Setting the uniaxial strain along z for a target minimum direct gap in AgCl (rock salt)

The task is to find the uniaxial strain along z at which AgCl (rock salt) has a minimum direct gap of 2.98 eV, within 0.01 eV. Calculations with PBE, run in the unnamed code, provide the answer. The available runs cover -3, -2.5, -2, -1.5, -1, 0, +0.5, +1, +1.5 and +2 % and nothing in between.

Starting from -1.5 %, the calculation gives 2.93 eV. This falls short of the target, but with only one result the direction is unclear. A second run at +1.5 % gives 2.85 eV. A linear estimate based on the last two runs lands at about -3.37 %, so the next run uses -3 %, the nearest available setting. It gives 2.98 eV. The value meets the target of 2.98 eV within the tolerance. The search is complete after three runs.